Which of 10 crystals that contain sodium has a transverse speed of sound of 3.321 km/s, within 0.080 km/s? The transverse speed of sound is calculated for one candidate at a time, with PBE in VASP.

Earlier calculations provide the volume per atom of every candidate. The values are shown below.

```
candidate,structure,volume per atom (Å³)
Na3LiI4,P-43m,42.478
NaI,rock salt,34.817
K2NaAlAsP,Ima2,26.929
NaCl,rock salt,23.068
NaF,rock salt,12.949
NaLaHf2O6,P4/mmm,13.817
NaBr,rock salt,27.495
Cs2Na2PBr,P4mm,36.731
NaBiSeS,R3m,25.984
Na2TaNbO6,P4/mmm,12.581
```

Earlier results for crystals that contain sodium show that those with a larger volume per atom mostly have a lower transverse speed of sound. This was used to guide the choice of candidates.

NaI is calculated first. A transverse speed of sound of 1.543 km/s is obtained. A crystal with a smaller volume per atom is required, as the last value is too low. NaLaHf2O6, whose volume per atom is 13.817 Å³, yields 3.393 km/s. The target 3.321 km/s is thereby met, so this crystal was taken as the one looked for.